**Mean nearest-neighbour distance of GaAlN2 (P3m1) as a function of biaxial strain in the (10-10) plane**

We search for the biaxial strain in the (10-10) plane that brings the mean nearest-neighbour distance of GaAlN2 (P3m1) to 1.9131 Å. The tolerance is 0.0009 Å. All runs use PET-MAD-S 1.6 in UPET. Runs are possible only at 0, +0.5, +1 and +1.5 %.

At +1 %, the first run yields 1.9194 Å. The value so far is too high. We know that stretching a crystal usually moves its atoms apart. This points to +0.5 % as the next setting. It gives 1.9155 Å. Drawing a straight line through the last two results gives about +0.19 %. The nearest setting we can use is 0 %. There the value is 1.9111 Å. The target of 1.9131 Å lies between the results for 0 % and +0.5 %. Neither result is within the tolerance. The closer one is 0 %, with 1.9111 Å. A straight line between the two results reaches the target at about +0.23 %.